Matching a chosen volume per atom within crystals that contain tellurium

This search goes through 11 crystals that contain tellurium one at a time, calculating the volume per atom with PET-MAD-S 1.6 in UPET, until one reaches 12.9 Å³ within 0.4 Å³. For guidance, the known mean atomic mass of each candidate:

| candidate | mean atomic mass (u) |
|---|---|
| CuAgHgSnTe4 (C2) | 125.14 |
| Ga3InTe4 (I-42m) | 104.30 |
| WTeO6 (P4/mbm) | 50.93 |
| Cd4TeSe2S (P3m1) | 95.91 |
| Ga2TeS2 (I4_1md) | 66.23 |
| Pb2TeSe (R-3m) | 155.24 |
| MgCdTe2 (P3m1) | 97.98 |
| Zn6Te5Se (P-3m1) | 92.44 |
| ZnCdTe2 (R3m) | 108.25 |
| Sc2GeTe4 (R-3m) | 96.13 |
| PtTeS (F-43m) | 118.25 |

For crystals that contain tellurium, earlier data show a larger volume per atom mostly accompanying a higher mean atomic mass. That trend informs which candidate comes next. The first candidate is PtTeS, and its volume per atom comes out as 25.0 Å³. That is too high, so a crystal with a lower mean atomic mass is next: Ga2TeS2, whose mean atomic mass is 66.23 u. It gives 25.9 Å³. Against expectation, Ga2TeS2 lands further from the target. Mean atomic mass is evidently not the only factor, and the search continues. Since that is too high, WTeO6 is run next for its lower mean atomic mass (50.93 u). It gives 13.0 Å³. This is the crystal we were looking for, so the search stops here.